I am looking for a crystal among 16 films with (11-20) faces whose electron affinity is 2.27 eV, within 0.10 eV. Each candidate is calculated in turn with PBE in Quantum ESPRESSO. The following table shows the band gap of the candidates, as obtained in earlier calculations.

```
candidate          crystal structure                    film  band gap (eV)
SrSb2O6(11-20)                 P-31m                   8.0 Å          1.891
Li2CdSiGe2(11-20)                R3m                   4.3 Å          0.455
LiCl(11-20)                 wurtzite                   5.9 Å          5.776
Ge2SnPb(11-20)                  P3m1                   4.5 Å          0.369
La2SO2(11-20)                  P-3m1                   4.1 Å          2.810
MgZrN2(11-20)                   R-3m                   6.4 Å          1.696
SnPbO2(11-20)                    R3m                   7.6 Å          1.399
ZnHgSeS(11-20)                   R3m                   4.1 Å          1.678
CsKBr2(11-20)                   R-3m                   5.0 Å          4.081
Sr4BrN2F(11-20)                    –  8 Å, Br at the surface          0.769
GaInAsP(11-20)                  P3m1                   6.2 Å          1.077
InCuTe2(11-20)                  P3m1                   4.4 Å          1.127
MgAl2N2(11-20)                  R-3m                   7.6 Å          0.546
AlAgO2(11-20)                   R-3m                   8.7 Å          1.399
In5As4P(11-20)                   R3m                   6.5 Å          0.590
LaCuO2(11-20)                      –  8 Å, La at the surface          2.060
```

Among films with (11-20) faces, the band gap and the electron affinity have mostly moved in opposite directions in earlier results: where the band gap is larger, the electron affinity is usually smaller. The search uses this as a guide.

The first candidate is MgAl2N2(11-20), and its electron affinity comes out as 3.41 eV. The result is above the target. I turn to a crystal with a larger band gap, LaCuO2(11-20) (2.060 eV), which gives 1.59 eV. The result is below the target. I turn to a crystal with a smaller band gap, InCuTe2(11-20) (1.127 eV), which gives 3.76 eV. A straight line through the last two results puts the target at a band gap of about 1.768 eV. Of those left, MgZrN2(11-20) comes nearest (1.696 eV). It gives 2.30 eV. This is the crystal that was looked for, so the search ends here.